Finding the biaxial strain in the (110) plane that gives Sr2ZrTi2SnPb2O12 (I4mm) a wanted band gap

Question: what biaxial strain in the (110) plane gives Sr2ZrTi2SnPb2O12 (I4mm) a band gap of 1.851 eV, within 0.005 eV? Runs at several settings with PBEsol in VASP answer it. Possible runs are restricted to the settings -3, -2, -1 and 0 %.

Run 1 is at 0 %. It gives 1.776 eV.

First run: extreme setting, value too low. Only the settings on one side remain, so -2 % comes next. Result: 1.851 eV. With this, the target 1.851 eV is met within the tolerance. The search is complete.